## Finding the biaxial strain in the (0001) plane at which W3MoS8 (R3m) reaches a target density

The aim is the biaxial strain in the (0001) plane at which W3MoS8 (R3m) has a density of 7.565 g/cm³, to within 0.020 g/cm³. Calculations use LDA in SIESTA. The choice is limited to -2.25, -1.5, -0.75 and 0 %, since calculations are possible at these settings and at no others.

At −1.5 %, the first calculation gives 7.593 g/cm³. It is known that stretching a crystal usually lowers its density. Because the current value is too high, the next run used 0 % and obtained 7.441 g/cm³. With the target between the results at −1.5 % and 0 %, the run at −0.75 % follows and gives 7.516 g/cm³. No setting reaches the target. The neighbouring settings −1.5 % and −0.75 % bracket 7.565 g/cm³, but neither result is within the tolerance. The closer one is −1.5 %, at 7.593 g/cm³, and a straight line between the two results would reach the target at about −1.23 %.